# A screen of sheets that contain selenium for a chosen interlayer binding energy

Among 10 sheets that contain selenium, we look for an interlayer binding energy of 0.552 J/m² within 0.010 J/m². Candidates are run one after another with PBE+D3(BJ) in VASP. From earlier calculations, the layer spacing of every candidate is already known:

\begin{tabular}{lrr}
\hline
candidate & form & layer spacing (Å) \\
\hline
PtSeS & parallel, S over S & 4.87 \\
Sb2Te2Se & turned 180°, Se over a deeper Te & 10.00 \\
WSeS & parallel, S over W & 6.21 \\
InSe & turned 180°, Se over Se & 9.09 \\
Al2SeS & parallel, Se over a hollow & 8.01 \\
NbTeSe & parallel, Se over a hollow & 6.52 \\
TiSeS & parallel, Se over Ti & 6.00 \\
HfSe2 & turned 180°, Se over a deeper Se & 6.19 \\
In2SeS & parallel, Se over a hollow & 8.19 \\
BiAsTeSe2 & parallel, Te over Se & 10.47 \\
\hline
\end{tabular}

The choice is guided by earlier results for sheets that contain selenium: where the layer spacing is larger, the interlayer binding energy is mostly lower.

1. For Al2SeS, the first candidate, the result is 0.273 J/m².
2. With the result too low, we turn to PtSeS, which has a smaller layer spacing (4.87 Å). Result: 0.555 J/m².

This crystal is the one sought, so the search ends after two runs.